Here I looked for the biaxial strain in the (001) plane that gives Ba2SrTi3O9 (Cm) a mean nearest-neighbour distance of 2.059 Å, allowing a deviation of 0.001 Å. All runs used PBE in VASP. One thing to be aware of is that the setting cannot be varied freely. Runs are possible at -1, -0.5, 0, +0.5 and +1 % and at no other values.

The first run, at 0 %, gives 2.055 Å.

The value is too low, but a single run cannot show which way the setting should change. A second run at -0.5 % gives 2.057 Å.

A linear estimate from the last two runs suggests -1.00 %. I ran the nearest available setting, -1 %, and got 2.059 Å.

That is within the tolerance, so the search stops here.

The table below collects all of these runs, in the sequence in which they were carried out.

| strain (%) | mean nearest-neighbour distance (Å) |
|---|---|
| 0 | 2.055 |
| -0.5 | 2.057 |
| -1 | 2.059 |